We next determine the strain along [0001] under uniaxial stress that gives BaTiO3 (R3m) a volume per atom of 13.28 Å³, within 0.01 Å³, through a series of PBE calculations in the unnamed code. Runs are available at -1.5, -1, -0.5 and 0 % and at no other settings.

Beginning at 0 %, we find 13.38 Å³.

The value so far is too high. Since stretching a crystal usually gives it more volume, the next run moved to -1 %, which gave 13.28 Å³.

The result falls within the tolerance, so this setting is the one we keep.